Step by step: setting the density of Ti2TaNbO8 (Pm) with the biaxial strain in the (100) plane

For Ti2TaNbO8 (Pm), we want to find the biaxial strain in the (100) plane at which the density comes to 6.230 g/cm³, within 0.005 g/cm³. We answer this with calculations using PBEsol in VASP 6.6.1. It helps to know from the start that runs are possible only at 0, +0.8, +1.6 and +2.4 % and at no setting in between.

The first run, at +0.8 %, gives 6.193 g/cm³.

Let us use what we know from physics. The current value is too low, and stretching a crystal usually lowers its density. That points us toward 0 %, and the calculation gives 6.227 g/cm³.

Because this is within the tolerance, the search is finished after two runs.